Calculations with PET-MAD-S 1.6+D3(BJ) in UPET 0.3.1 are used to determine the biaxial strain in the (0001) plane at which GaSb (wurtzite) attains a mean nearest-neighbour distance of 2.6569 Å, to within 0.0008 Å. Runs are possible at no settings other than 0, +1.2, +2.4 and +3.6 %, so the question can be answered only to within the spacing of this set.

The search opens with a run at +1.2 %, which gives 2.6503 Å.

It is known that stretching a crystal usually moves its atoms apart. With the current value too low, this fixes the side on which the search must continue, and the run with +2.4 % returned 2.6548 Å.

The change was in the right direction but fell short, and a run at +3.6 %, further along, gives 2.6586 Å.

Although the results for +2.4 % and +3.6 %, which are neighbours among the available settings, bracket 2.6569 Å, neither falls within the tolerance, and the search closes without success. The closer result belongs to +3.6 %, at 2.6586 Å, and a linear interpolation places the target at roughly +3.1 %.